The aim is to find the biaxial strain in the (010) plane at which GaInS3 (Cmc2_1) has a band gap of 2.75 eV, to within 0.02 eV. Calculations use HSE06+D3 in VASP 6.6.1. The available runs cover -0.75, 0, +0.75 and +1.5 % and no other settings.

A first run at 0 % yields 2.91 eV.

The first value is too high, and one point gives no direction. The run at +0.75 % returns 2.76 eV. That meets the target of 2.75 eV within the tolerance. The search ends after two runs.